# ScInO3 (R32): setting the mean nearest-neighbour distance by adjusting the biaxial strain in the (0001) plane

You wanted to know what biaxial strain in the (0001) plane brings the mean nearest-neighbour distance of ScInO3 (R32) to 2.067 Å, give or take 0.002 Å. I ran PBEsol calculations in VASP to find out. The set-up only allows runs at -4.5, -3, -1.5 and 0 %, so I can't check any intermediate values.

At -4.5 %, the starting point, the result was 2.056 Å. Because stretching a crystal usually moves its atoms apart, a value that is too low tells you which side of the range to search. I therefore went to -3 % and got 2.068 Å. That falls within the tolerance, so no further runs were needed. Exactly 2.067 Å would, by interpolation between the runs, correspond to about -3.12 %.